## A survey of crystals of space group I4mm that contain oxygen in search of a wanted density

The task is to pick, from 14 crystals of space group I4mm that contain oxygen, a crystal with a density of 5.43 g/cm³ within 0.10 g/cm³. We calculate the density with SevenNet-l3i5 in SevenNet, one candidate at a time.

The candidates and their known mean atomic mass are these:

| candidate | mean atomic mass (u) |
|---|---|
| LaTiAgO4 | 51.23 |
| NaLaIrO4 | 59.73 |
| CrW3O12 | 49.72 |
| CsLaIrO4 | 75.43 |
| BaNb2Al2Pb3O12 | 59.53 |
| W3MoO12 | 52.47 |
| Sr3NbInO7 | 48.55 |
| SrCeCuO4 | 50.75 |
| LuYMgO4 | 50.31 |
| BaCuSnO4 | 54.80 |
| KLaIrO4 | 62.03 |
| ZrHfTi2Pb4O12 | 69.31 |
| TaNbO5 | 50.55 |
| RbLaIrO4 | 68.66 |

Since earlier results for crystals of space group I4mm that contain oxygen show that a higher mean atomic mass mostly goes with a higher density, this trend serves as a guide in the search.

1. The search opens with LaTiAgO4, whose density is 6.35 g/cm³.
2. Being above the target, this points to a lower mean atomic mass, so we try Sr3NbInO7 at 48.55 u. It yields 5.31 g/cm³.
3. Joining the two most recent results by a straight line, the target should lie at a mean atomic mass of roughly 48.86 u. We therefore try CrW3O12 (49.72 u) and obtain 5.88 g/cm³.

Here the search comes to an end without success. According to the guiding rule and the values computed so far, the wanted crystal should have a mean atomic mass from 48.55 u to 49.72 u, but no untried candidate lies in that range. The nearest result was that of Sr3NbInO7, 5.31 g/cm³.